The question is which of 10 crystals of three elements has a mean nearest-neighbour distance of 2.67 Å. A tolerance of 0.03 Å is allowed. Each candidate is calculated one at a time with PBE in GPAW.

For every candidate, the mean atomic mass is already known. It is listed below.

```json
[
  {"candidate": "HfWSi", "structure": "half-Heusler", "mean atomic mass (u)": 130.1},
  {"candidate": "MoSeO2", "structure": "P4/mmm", "mean atomic mass (u)": 51.7},
  {"candidate": "ZrMoN2", "structure": "R-3m", "mean atomic mass (u)": 53.8},
  {"candidate": "Zr3MoSi4", "structure": "Pm", "mean atomic mass (u)": 60.2},
  {"candidate": "Na4Br3Cl", "structure": "Pm-3m", "mean atomic mass (u)": 45.9},
  {"candidate": "TiVC2", "structure": "Fd-3m", "mean atomic mass (u)": 30.7},
  {"candidate": "TiMoGe2", "structure": "P4mm", "mean atomic mass (u)": 72.3},
  {"candidate": "Cu4SnAs10", "structure": "R3m", "mean atomic mass (u)": 74.8},
  {"candidate": "NbVO4", "structure": "I-4m2", "mean atomic mass (u)": 34.6},
  {"candidate": "ZnBi2O6", "structure": "P4_2/mnm", "mean atomic mass (u)": 64.4}
]
```

The choice rests on earlier results for crystals of three elements. There, a higher mean atomic mass mostly comes with a larger mean nearest-neighbour distance.

MoSeO2 is calculated first. Its mean nearest-neighbour distance is 2.06 Å.

The value falls short of the target. We pick a higher mean atomic mass. Cu4SnAs10 has 74.8 u and yields 2.41 Å.

The result lies below the target. So we move to a higher mean atomic mass. HfWSi, with 130.1 u, gives 2.69 Å.

This crystal meets the target of 2.67 Å. The search stops here.